We looked for the biaxial strain in its plane at which BiSb3Te2Se4 (single layer) has an ionisation energy of 5.68 eV, to within 0.01 eV, using PBEsol in GPAW. All calculations started from structures that had been relaxed with PBE. Runs were only possible at -1.6, -0.8, 0, +0.8 and +1.6 %.

A first run was made at 0 % and gave 5.63 eV.
Too low. With only one point the direction was unclear, so we ran a second calculation at -0.8 %, which gave 5.59 eV.
A linear estimate from the last two runs gave about +1.00 %. At +0.8 %, the nearest available setting, the result was 5.68 eV.
The value was within the tolerance, so we stopped after three runs.